The target is a shear modulus of 20.73 GPa, within 2.00 GPa, among 10 crystals of space group P4/mmm that contain aluminium. The shear modulus is obtained for one candidate at a time from PBEsol calculations in the unnamed plane-wave code. For each candidate, the formation energy has been obtained in earlier calculations. These values are as follows.

| candidate | formation energy (eV/atom) |
|---|---|
| La6MgAl | -0.1096 |
| Al5Ni2PtRu2 | -0.7217 |
| Al6Co3PtRu2 | -0.6748 |
| TaAlIr2 | -0.8160 |
| NbAl5Rh4 | -0.9301 |
| HfZn2Al | -0.3403 |
| Al3Rh2Ru | -0.9700 |
| AlGaIr2 | -0.6550 |
| AlGa4Co5 | -0.3915 |
| Nb3Al5 | -0.3195 |

Earlier results for crystals of space group P4/mmm that contain aluminium show that those with a higher formation energy mostly have a lower shear modulus. This guides the choice of candidates. The first crystal calculated is Al5Ni2PtRu2, with the result 89.79 GPa. The result lies above the target. Moving to a higher formation energy, the next candidate is La6MgAl, at -0.1096 eV/atom, and it gives 21.42 GPa. Having reached the target after two runs, the search ends with this crystal.